What biaxial strain in the (100) plane gives Zr2CN (P4/mmm) the maximum zone-centre phonon frequency without LO shift we want?

We want the biaxial strain in the (100) plane at which Zr2CN (P4/mmm) has a maximum zone-centre phonon frequency without LO shift of 536.3 cm⁻¹, to within 7.0 cm⁻¹, and we find it with PBEsol calculations in the unnamed plane-wave code. Runs are possible at -1.5, 0, +1.5 and +3 %, and at no other settings.

At +3 %, the first calculation comes out at 510.0 cm⁻¹.

The opening run sat at one end of the range of settings, and its value was too low. With only one direction left to explore, we move to +1.5 %, which produces 516.7 cm⁻¹.

This is closer, but not there yet. The next run goes further, to 0 %, and gives 522.9 cm⁻¹.

The result moved toward the target without reaching it. A run further on, at −1.5 %, gives 559.4 cm⁻¹.

The search ends without a match. Settings −1.5 % and 0 % sit next to each other and bracket the target of 536.3 cm⁻¹, but both results miss it by more than the tolerance. Of the two, 0 % comes closer, with 522.9 cm⁻¹. Drawing a straight line between them puts the target at roughly −0.6 %.